## Dependence of the volume per atom of Al2CoNi (P4/mmm) on biaxial strain in the (100) plane

Target: a volume per atom of 11.79 Å³ ± 0.02 Å³ for Al2CoNi (P4/mmm). Setting varied: biaxial strain in the (100) plane. Method: PET-OMAD-S in UPET. Runs are available only at -1.2, 0, +1.2 and +2.4 %.

The first run, at 0 %, gives 11.50 Å³. The current value is too low, and stretching a crystal usually gives it more volume. This points to +1.2 % as the next setting. It gives 11.64 Å³.

The last two results, joined by a straight line, point to about +2.5 %. We run the nearest available setting, +2.4 %, and obtain 11.80 Å³. The value falls inside the tolerance, and the search ends here.